Finding the pressure that gives GaAs (zinc blende) a target band gap

At which pressure does the band gap of GaAs (zinc blende) reach 1.158 eV, within 0.020 eV? I answer this with r2SCAN calculations in VASP. Only the settings 0, 1, 2 and 3 GPa can be calculated here.

I start at 0 GPa, which gives 0.936 eV. The first run uses the setting at one end of the range and gives a value that is too low. Only settings on one side remain, so 2 GPa comes next. It gives 1.146 eV. This is within the tolerance, so I stopped after two runs.